# Exercise: setting the minimum direct gap of SiS2 (CdI2 type) by changing the shear strain between [0001] and [1-100]

At which shear strain between [0001] and [1-100] does the minimum direct gap of SiS2 (CdI2 type) reach 3.047 eV, within 0.005 eV? We answer this with DD-RSH-CAM calculations in VASP. For the geometry, we used structures that had already been relaxed with HSE06+D3. Keep in mind that runs exist for 0, +2.25, +4.5 and +6.75 % only.

Starting at 0 %, we obtain 3.146 eV. Our first run sat at the end of the range of settings, and its value came out too high. Only settings on one side remain, so we try +4.5 % next, which gives 3.081 eV. A straight line through the last two runs reaches the target at about +6.9 %. The nearest available setting is +6.75 %, which gives 3.047 eV. This lies within the tolerance of the target, so no further runs are needed.